Using WC in SIESTA, the pressure was adjusted from run to run to bring the density of BP (wurtzite) to 3.065 g/cm³, within 0.008 g/cm³. The available settings are limited to 0, 2.5, 5, 7.5 and 10 GPa.

The first run, at 10 GPa, gives 3.099 g/cm³. It is known that pressure raises the density. As the value at this point was too high, 7.5 GPa was chosen next and returned 3.060 g/cm³.

The result falls within the tolerance, which completes the search. By interpolation, the value of exactly 3.065 g/cm³ corresponds to roughly 7.82 GPa.